**Determination of the biaxial strain in the (001) plane at which GaInHgTe4 (I-4) reaches a specified volume per atom**

The following runs, performed with PBE in CP2K, seek the biaxial strain in the (001) plane that brings the volume per atom of GaInHgTe4 (I-4) to 36.44 Å³, with a tolerance of 0.03 Å³. Calculations are available only at the following settings: 0, +0.75, +1.5 and +2.25 %.

At 0 %, the initial calculation yields 36.18 Å³. So far the result is too low. It is known that stretching a crystal usually gives it more volume. The search therefore moves to +0.75 %, which yields 36.42 Å³. The result is within the tolerance, so no further run is needed. In total, two runs were made.